The goal is the pressure that brings the density of Y2GaInSe6 (P-6m2) to 5.46 g/cm³, within 0.02 g/cm³. We calculate with PBEsol in VASP. A run is possible at 0, 2, 4 and 6 GPa, and at no setting in between or beyond.

We start at 0 GPa and obtain 5.16 g/cm³.
The current value is too low, and pressure raises the density. The search therefore continues with 4 GPa, where it finds 5.46 g/cm³.
This lies within the tolerance, so the search stops.